**Selecting among crystals of three elements by effective electron mass**

This part of the data set looks for a crystal among 14 crystals of three elements whose effective electron mass is 3.88 mₑ, to within 0.09 mₑ. Candidates are calculated one after the other with SCAN in VASP. The crystal structures used here had already been relaxed with PBEsol before these calculations were run. The table below shows the band gap of every candidate, as known from earlier calculations.

| candidate | structure | band gap (eV) |
|---|---|---|
| ScAlO3 | R-3 | 5.1 |
| Ga2InN3 | P3m1 | 0.7 |
| Ba2Nb2O7 | Cmc2_1 | 3.0 |
| La2Zr2O7 | Fd-3m | 4.4 |
| SnSiO4 | P2_1 | 3.0 |
| Ge3N2O3 | Cmc2_1 | 1.7 |
| Cd4Te3Se | P-43m | 0.9 |
| Si2PbN4 | Cc | 1.2 |
| AlGaS3 | Cm | 1.7 |
| Na3NbO8 | I-42m | 3.3 |
| ZrSiC2 | R3m | 1.3 |
| ZrGeO4 | I4_1/a | 4.5 |
| ScAl5N6 | P3m1 | 3.4 |
| HfGe3O8 | P2 | 3.2 |

In earlier results for crystals of three elements, a larger effective electron mass mostly appears together with a larger band gap, and the search used this relation to decide which candidates to calculate.

1. Calculating La2Zr2O7 first yields an effective electron mass of 1.05 mₑ.
2. The value falls short, so ScAlO3 is calculated next, as its band gap of 5.1 eV is larger. This gives 3.92 mₑ.

With this the search ended, since this crystal meets the target of 3.88 mₑ, after two runs in total.